## A target bulk modulus among crystals of space group Pm

The search covers 12 crystals of space group Pm and seeks a bulk modulus of 57.7 GPa, within 5.0 GPa. The bulk modulus of each candidate is calculated separately with SevenNet-0 in SevenNet.

The volume per atom of the candidates, as obtained in earlier calculations, is summarised in the following table.

```
candidate      volume per atom (Å³)
Ni8SiGe7                      13.45
Ga8Sb3As2P3                   24.49
GdY3Ti4O12                    11.81
Ni3PtSi2Ge2                   13.71
NiPdPt2Si4                    14.51
Si3Ge2SnC2                    16.57
InNiCuSb                      17.56
Ga3In3Sb3AsP2                 28.63
TiTaNb2O8                     11.88
Hf2TiVSi4                     15.80
MgZn4Hg3S8                    23.03
Ni6Si5Ge                      11.98
```

Among crystals of space group Pm, a larger volume per atom mostly goes with a smaller value of bulk modulus, according to earlier results. The search makes use of this.

1. First, NiPdPt2Si4 is calculated, giving a bulk modulus of 151.0 GPa.
2. The result lies above the target. The search therefore moves to Ga8Sb3As2P3, whose volume per atom is larger at 24.49 Å³, and obtains 52.9 GPa.

This crystal matches the target 57.7 GPa, so the search stops here after two runs.